Screening crystals of space group P6_3/m for a given formation energy

This section identifies which of 12 crystals of space group P6_3/m reaches a formation energy of 0.25 eV/atom to within 0.02 eV/atom. Each candidate is calculated in turn with r2SCAN in VASP.

Values of volume per atom for all candidates, known from earlier calculations, are collected in the table below.

```
candidate   volume per atom (Å³)
InMo3Te3                   26.25
Sb3Te4                     34.68
Sn3As4                     32.88
Si3Sb4                     32.43
Ta3Te4                     26.21
Si3As4                     24.77
Sn3N4                      16.69
Ge3As4                     26.96
Sc3Ru2                     19.80
Sn3P4                      29.50
Mg2PbS3O12                 12.82
V3Te4                      23.49
```

Earlier results for crystals of space group P6_3/m link a larger volume per atom to a higher formation energy in most cases, and the candidates are chosen accordingly. As the first candidate, Ta3Te4 has a formation energy of -0.34 eV/atom. This is below the target, so a crystal with a larger volume per atom is next: Si3Sb4, with 32.43 Å³. It gives 0.43 eV/atom. A straight line through the last two results puts the target at a volume per atom of about 30.98 Å³. Of the remaining candidates, Sn3P4 comes nearest (29.50 Å³), and it gives 0.24 eV/atom. This crystal is therefore the one sought, found after three runs.